Which of 8 crystals of four elements has a Young's modulus of 90.54 GPa, within 9.00 GPa? We calculate the Young's modulus for one candidate at a time with PET-OMAD-S in UPET. Earlier calculations give the mean nearest-neighbour distance of every candidate. The values are listed below.

| candidate | structure | mean nearest-neighbour distance (Å) |
|---|---|---|
| TaNb4CN4 | Amm2 | 2.2127 |
| AlB4Sb2As3 | Imm2 | 2.1636 |
| In4B2As5P | P1 | 2.2362 |
| YAl2GaN4 | P-42m | 1.9712 |
| Al2GaPN2 | Cm | 1.9842 |
| SrPb3Se2S2 | R-3m | 3.0044 |
| YScAl2N4 | C2/m | 2.1073 |
| Sc2Sb2Te5Se | Cm | 2.8434 |

Among crystals of four elements, a larger mean nearest-neighbour distance mostly goes with a lower Young's modulus. Earlier results show this, and the search uses it.

Candidate 1 is Al2GaPN2, with a result of 197.56 GPa.

This is too high. So a crystal with a larger mean nearest-neighbour distance is next: In4B2As5P, with 2.2362 Å. It gives 93.88 GPa.

This is the crystal the search looked for.